**Finding a wanted refractive index among crystals that contain aluminium**

Among 12 crystals that contain aluminium, I look for one with a refractive index of 2.108, allowing 0.060 either way. Each candidate is calculated separately with LDA in Quantum ESPRESSO 7.5. The crystal structures used here had already been relaxed with PBEsol. The table shows the band gap of the candidates, taken from earlier calculations.

| candidate | structure | band gap (eV) |
|---|---|---|
| LiAlO2 | P4_12_12 | 4.63 |
| AlBN2 | R3m | 3.05 |
| GaAl3N4 | P-43m | 3.34 |
| LiAlO2 | R-3m | 6.41 |
| Al4AsP3 | P-4m2 | 1.26 |
| Cs3AlF6 | Fm-3m | 6.31 |
| ScAl2InN4 | P3m1 | 1.70 |
| ScAlInN3 | P3m1 | 1.59 |
| AlN | zinc blende | 3.22 |
| Al4AsP3 | I-42m | 1.28 |
| GaAlN2 | P3m1 | 2.89 |
| AlAsO4 | I-4 | 4.34 |

Earlier results on crystals that contain aluminium link a larger band gap to a lower refractive index in most cases, and I rely on that when picking candidates.

The first candidate is AlAsO4. Its refractive index comes out as 1.568. The value falls short of the target, so I move to AlBN2, whose band gap of 3.05 eV is smaller. The calculation gives 2.196. A linear estimate based on the last two results points to a band gap of about 3.23 eV. With 3.22 eV, AlN is the closest candidate left. It gives 2.131. This is the crystal I was looking for, so the search ends here.